A minimum optical phonon frequency of 73 cm⁻¹, within 2 cm⁻¹, is sought among 12 crystals of space group Pm, calculating the candidates one by one with PET-OMat-S in UPET 0.3.1.

Earlier calculations supply the bulk modulus of the candidates, which the table below collects.

| candidate | bulk modulus (GPa) |
|---|---|
| In5Cu3 | 48 |
| ZrHf2NiSi4 | 127 |
| ZrSiC2 | 177 |
| FeMoBiP | 98 |
| Zn2Hg4Te3Se3 | 39 |
| Ni4PdPt3Si8 | 163 |
| Ni6PtIrSi8 | 171 |
| Pd3PtSi4 | 150 |
| Pt5RuSi5Ge | 177 |
| TiPt7Si5Ge3 | 147 |
| TaNiIr2Si4 | 165 |
| Hf2NiPtSi4 | 152 |

Earlier results for crystals of space group Pm show that those with a higher bulk modulus mostly have a higher minimum optical phonon frequency. The choice of candidate follows this rule.

The first candidate is Ni4PdPt3Si8, with a minimum optical phonon frequency of 66 cm⁻¹. The result is too low, which points to a higher bulk modulus. The next candidate is therefore ZrSiC2, with a bulk modulus of 177 GPa, and it gives 97 cm⁻¹. A linear estimate from the last two results places the target near a bulk modulus of 166 GPa. The closest remaining candidate is TaNiIr2Si4 (165 GPa), which gives 69 cm⁻¹. Drawn through the last two results, a straight line meets the target at a bulk modulus of about 167 GPa. Nearest among those left is Ni6PtIrSi8, at 171 GPa. It yields 74 cm⁻¹. With this value inside the tolerance, the search is complete after four runs.